Choosing biaxial strain in the (0001) plane to set the maximum zone-centre phonon frequency without LO shift of BiSbTe2Se (R3m)

Question: what biaxial strain in the (0001) plane gives BiSbTe2Se (R3m) a maximum zone-centre phonon frequency without LO shift of 158 cm⁻¹, within 1 cm⁻¹? The runs below use PBE+D3(BJ) as implemented in VASP 6.6.1. The settings I can compute are limited to 0, +1.2, +2.4 and +3.6 %.

I start at +2.4 % and obtain 162 cm⁻¹.

That is too high, and one run does not show which way to go, so I try 0 %. It gives 170 cm⁻¹.

Fitting a straight line to the last two runs, I expect the target near +3.6 %. The run at +3.6 %, the nearest option, gives 157 cm⁻¹.

This result lies within the tolerance of the target, and I stop after three runs.